We look for the biaxial strain in the (0001) plane at which the maximum zone-centre phonon frequency without LO shift of Al2S3 (R-3c) reaches 413.84 cm⁻¹, within 3.00 cm⁻¹, using PET-MAD-S 1.6 in UPET. Runs can only be done at -3, -1.5, 0, +1.5 and +3 %.

A first run at 0 % returns 425.10 cm⁻¹. The value is above the target. With only one point, the direction is unclear, so we try -1.5 % and get 437.49 cm⁻¹. Drawing a straight line through the last two points puts the target near +1.4 %. We run the closest available setting, +1.5 %, and get 411.83 cm⁻¹. This lies within the tolerance of the target, so the search ends after three runs.